**Which share of Pb replaced by Cd gives CsPbBr3 (cubic perovskite) the wanted lattice parameter a**

The target is a lattice parameter a of 5.77 Å for CsPbBr3 (cubic perovskite), within 0.02 Å, and the setting to find is the share of Pb replaced by Cd. The runs used PBEsol in VASP. Settings other than 0, 25, 50, 75 and 100 % cannot be run.

The first setting is 50 %. The result is 5.68 Å. Too low. One point does not tell which way to move, so the next run is at 100 % and gives 5.48 Å. Drawing a straight line through the last two results puts the target near 27 %. I ran the nearest setting, 25 %, and got 5.78 Å. That is within the tolerance of the target, so the search ends here.